### Finding the strain along [1-100] under uniaxial stress that gives CaMg2Bi2 (P-3m1) a chosen minimum direct gap

The target is a minimum direct gap of 1.075 eV for CaMg2Bi2 (P-3m1), with a tolerance of 0.005 eV. Runs with r2SCAN in VASP are made at different values of the strain along [1-100] under uniaxial stress until it is met. The accessible settings are limited to -1, -0.5, 0, +0.5 and +1 %.

At 0 %, the first calculation gives 1.131 eV. This value is too high. One run does not show which way to move, so a second run is made at +1 %. It gives 1.077 eV. With this value the target is reached within the tolerance. The search is complete.